### Determination of the pressure that yields a prescribed density in CdSiN2 (R3m)

Calculations with PBE in VASP are used to find the pressure for which CdSiN2 (R3m) attains a density of 5.875 g/cm³, to within 0.030 g/cm³. The settings considered here are restricted to 0, 4, 8 and 16 GPa.

At 0 GPa, a value of 5.575 g/cm³ is obtained. It is known that pressure raises the density. With the current value too low, the calculation was therefore repeated at 4 GPa, which yielded 5.735 g/cm³. A straight line through the last two runs reaches the target at about 7.5 GPa. The nearest available setting, 8 GPa, gives 5.880 g/cm³. With this value, the target of 5.875 g/cm³ is met within the tolerance, so the search was ended after three runs.